Calculations with GLLB-SC in GPAW were used to establish at which pressure the minimum direct gap of KNO3 (R3m) comes to 5.42 eV, with a tolerance of 0.02 eV. The crystal structures used here had previously been relaxed with PBEsol. Only the settings 0, 4, 8 and 16 GPa can be used for the runs.

The first run, at 0 GPa, gave 5.58 eV. A value that was too high was obtained with the first run, which used an extreme setting. Settings on one side only are left to be tried. 8 GPa was run next and yielded 5.31 eV.

A linear estimate from the last two results places the target near 4.7 GPa. The closest available setting is 4 GPa, which gave 5.41 eV. This is within the tolerance of the target, and the search was ended after three runs.